Target: a density of 8.18 g/cm³ for Nb2N (P-31m), within 0.40 g/cm³. Setting: share of Nb replaced by Ta. Method: PBEsol in VASP 6.6.1. Runs can be done only at 0, 33.3, 50, 83.3 and 100 %, and at no other settings.

The search opens with a run at 100 %. The result is 15.86 g/cm³. Run one used an extreme setting, and its value was too high. That leaves settings on one side only, and 83.3 % comes next, giving 14.61 g/cm³.

Since the last step helped but fell short, we continue to 50 %. The result is 12.12 g/cm³. That moved in the right direction, though not far enough. Going on to 0 % gives 8.40 g/cm³. Close enough to 8.18 g/cm³, so no further runs are needed.